### Mean nearest-neighbour distance of NiRuSi4 (R-3m) as a function of pressure

At which pressure does the mean nearest-neighbour distance of NiRuSi4 (R-3m) come to 2.373 Å, within 0.002 Å? Calculations with PET-OMat-S in UPET are used to answer this. Only the following settings can be computed: 0, 1.5, 3, 4.5 and 6 GPa.

The search begins at 0 GPa, which gives 2.382 Å. So far the result is too high. It is known that pressure usually brings the atoms closer together. This points to 3 GPa as the next setting, and it gives 2.364 Å.

The linear estimate from the last two runs is about 1.5 GPa. The closest setting that can be run is 1.5 GPa, and it gives 2.373 Å. The value falls inside the tolerance, which ends the search.